Determination of the biaxial strain in the (001) plane that gave Hf2Ti3N5 (C2/m) the wanted volume per atom

For Hf2Ti3N5 (C2/m), the biaxial strain in the (001) plane was sought at which the volume per atom equalled 10.36 Å³ to within 0.02 Å³. All runs used PBEsol in VASP. No runs could be made outside the settings -1, 0, +1 and +2 %.

The first run, at 0 %, gave 10.22 Å³.

Because stretching a crystal usually gives it more volume, and because the value so far was too low, the search continued with +1 %. This run gave 10.36 Å³. The result met the target of 10.36 Å³ within the tolerance, so no further runs were made.